# Searching crystals of space group Cmmm that contain oxygen for a target density

The aim is to find, among 13 crystals of space group Cmmm that contain oxygen, one with a density of 6.960 g/cm³ (tolerance 0.100 g/cm³). Each candidate is calculated in turn with rigid-ion Morse in LAMMPS.

The mean atomic mass is already known for all candidates:

```json
[
  {"candidate": "BaSrZr2O6", "mean atomic mass (u)": 50.3},
  {"candidate": "ZrTiO4", "mean atomic mass (u)": 33.8},
  {"candidate": "Mg3ZnO4", "mean atomic mass (u)": 25.3},
  {"candidate": "TiSiO4", "mean atomic mass (u)": 23.3},
  {"candidate": "Ba2SrSn3O9", "mean atomic mass (u)": 57.5},
  {"candidate": "TiGeO4", "mean atomic mass (u)": 30.7},
  {"candidate": "Ti2Sn3O10", "mean atomic mass (u)": 40.8},
  {"candidate": "Ba2SrZr3O9", "mean atomic mass (u)": 52.0},
  {"candidate": "MgZnO2", "mean atomic mass (u)": 30.4},
  {"candidate": "TiSnO4", "mean atomic mass (u)": 38.4},
  {"candidate": "GeSn3O8", "mean atomic mass (u)": 46.4},
  {"candidate": "ZrGe3O8", "mean atomic mass (u)": 36.4},
  {"candidate": "Zr2SiGeO8", "mean atomic mass (u)": 34.3}
]
```

For crystals of space group Cmmm that contain oxygen, earlier results mostly pair a higher mean atomic mass with a higher density, and this guides the search.

1. The first candidate is BaSrZr2O6, with a density of 5.737 g/cm³.
2. Too low. Next is Ba2SrSn3O9, with the higher mean atomic mass of 57.5 u, giving 6.894 g/cm³.

This lies close enough to the target of 6.960 g/cm³, which makes this crystal the answer.